The task is to pick out, among 10 crystals that contain niobium, one with a formation energy of −0.6300 eV/atom, within 0.0300 eV/atom. Each candidate is calculated in turn with PBE+D3(BJ) in GPAW 26.7.0.

For every candidate, the mean nearest-neighbour distance is known from previous calculations, as the following table shows.

| candidate | structure | mean nearest-neighbour distance (Å) |
|---|---|---|
| NbPCl | P3m1 | 2.49 |
| Nb2AsPS6 | Cm | 2.22 |
| NbWSe2S2 | Pmm2 | 2.48 |
| NbSe2 | P-6m2 | 2.59 |
| NbPF | P-6m2 | 2.41 |
| Nb3ReS8 | R3m | 2.41 |
| Nb3MoS8 | Cm | 2.44 |
| NbSn3SeS7 | P3m1 | 2.59 |
| NbSbP2Cl2 | P-6m2 | 2.66 |
| Nb3MoSe3S5 | Pm | 2.47 |

Earlier results for crystals that contain niobium offer a useful guide: among them, a larger mean nearest-neighbour distance mostly goes with a higher formation energy. That pattern shapes the choice of which candidate to try. For NbSn3SeS7, the first crystal tried, the result is −0.4467 eV/atom. That is too high, so the next candidate should have a smaller mean nearest-neighbour distance: NbPCl, with 2.49 Å. It gives −0.6335 eV/atom. That is within the tolerance, so this crystal is the one the search was looking for, found after two runs.